Calculations at the PBEsol level in VASP 6.6.1 are used here to find at which pressure the volume per atom of Sc (hcp) equals 22.137 Å³, within 0.100 Å³. We can run the calculations at 0, 2, 4 and 6 GPa, and at no other settings.

A first run at 6 GPa comes out at 21.595 Å³. So far the result is too low. It is known that pressure lowers the volume per atom. Following this, the search moves to 2 GPa and obtains 22.868 Å³. From the last two runs, a straight line puts the target at about 4.3 GPa. Closest to that is 4 GPa, with a result of 22.194 Å³. With this result inside the tolerance, no further runs are needed.